To identify, among 9 films with (100) faces that contain oxygen, a crystal with an ionisation energy of 8.78 eV to within 0.20 eV, HSE06 calculations in VASP are carried out for one candidate after another. Before these calculations, the structures were relaxed using r2SCAN. From earlier work, the band gap is available for each of the candidates, and is collected in the following table.

```
candidate       crystal structure    film  band gap (eV)
WO3(100)                   P4/ncc   7.9 Å            3.5
TiGeO4(100)                 I-4m2   3.7 Å            5.2
ThSeO(100)                 P4/nmm   8.0 Å            2.7
CuBiSeO(100)               P4/nmm   7.8 Å            1.2
HfSiO4(100)               P-42_1m   4.5 Å            6.8
HfNbO4(100)               P-42_1m   9.6 Å            1.0
MnSeO3(100)                  Pnma   9.0 Å            3.7
SrCaTi2O6(100)              I-42m  10.8 Å            4.0
LaCuSeO(100)               P4/nmm   4.0 Å            2.1
```

The choice is guided by earlier results for films with (100) faces that contain oxygen, in which the ionisation energy is mostly higher where the band gap is larger.

The calculation for MnSeO3(100), the first candidate, yields 6.95 eV.

As the result falls short of the target, the next candidate should have a larger band gap. TiGeO4(100), with 5.2 eV, yields 9.26 eV.

Being too high, the result points towards a smaller band gap. The choice falls on SrCaTi2O6(100) (4.0 eV), which gives 7.23 eV.

After three runs, the search ends without a match. The rule that guided it, together with the values obtained, points to a band gap between 4.0 eV and 5.2 eV for a target of 8.78 eV, but no candidate left untried lies in that range. Of the crystals computed, TiGeO4(100) came closest, with 9.26 eV.